# Adjusting strain along [0001] under uniaxial stress to reach a chosen minimum direct gap for Te (P3_121)

Runs with r2SCAN in VASP 6.6.1 are used to pin down the strain along [0001] under uniaxial stress at which the minimum direct gap of Te (P3_121) equals 0.39 eV, to within 0.02 eV. We can run at -1.2, 0, +1.2 and +2.4 % and at no other settings.

First run at 0 %: 0.53 eV. The value is above the target. With only one point the direction is unknown, so we try −1.2 %, which gives 0.65 eV. By a linear estimate the target sits at about +1.4 %, so the next run is at the nearest available setting, +1.2 %. Result: 0.40 eV. That meets the target: +1.2 %, with 0.40 eV, after three runs in all.

Summary of the runs, in chronological order:

| strain (%) | minimum direct gap (eV) |
|---|---|
| 0 | 0.53 |
| −1.2 | 0.65 |
| 1.2 | 0.40 |